Target: a band gap of 0.59 eV, within 0.05 eV, among 10 crystals that contain indium. Each candidate is calculated separately with LDA in GPAW 26.7.0. All structures had been relaxed with PBE before these calculations.

For all candidates the mean atomic mass is available in advance, as listed below.

```
candidate	mean atomic mass (u)
Ga2InP3 (Cm)	57.86
In3As2P (Imm2)	87.55
YSc2InN4 (P2/m)	43.71
Al3InSb4 (P-43m)	85.35
AlGaIn2As4 (Pmm2)	78.25
Mg2AlGaIn2O8 (Pm)	35.92
Al3InAs3P (Pmm2)	56.44
InCuPI (I2_12_12_1)	84.06
InAg (CsCl type)	111.34
InAu2 (P6_3/mmc)	169.59
```

For crystals that contain indium, earlier results indicate that the band gap is mostly smaller when the mean atomic mass is higher. This is used to select candidates. First, InAu2 is calculated, giving 0.00 eV. The result is too low. InAg, with a lower mean atomic mass of 111.34 u, follows and gives 0.00 eV. Too low. Moving to a lower mean atomic mass, InCuPI (84.06 u) is calculated next and gives 0.19 eV. The value is below the target. The next candidate, Ga2InP3, has a lower mean atomic mass (57.86 u) and gives 0.61 eV. This is within the tolerance of the target, so this crystal is the one sought.